Adjusting biaxial strain in the (001) plane to reach a set mean nearest-neighbour distance for VCo2MoSi2 (Pmn2_1)

The mean nearest-neighbour distance of VCo2MoSi2 (Pmn2_1) is to be brought to 2.3230 Å (tolerance 0.0008 Å) by varying the biaxial strain in the (001) plane. Each run uses PBEsol in VASP. Available settings for the runs: -1.5, -0.75, 0, +0.75 and +1.5 %. No other values can be run.

At 0 % the first run gives 2.3211 Å.

Current value: too low. Since stretching a crystal usually moves its atoms apart, the next setting is +1.5 %. Result: 2.3290 Å.

Since the target falls between the results at 0 % and +1.5 %, the next run is at +0.75 %. It gives 2.3251 Å.

Search ended without a match. The results for 0 % and +0.75 %, which are neighbouring settings, lie on either side of 2.3230 Å, both outside tolerance. 0 % is closest at 2.3211 Å. Interpolated setting for the target: about +0.36 %.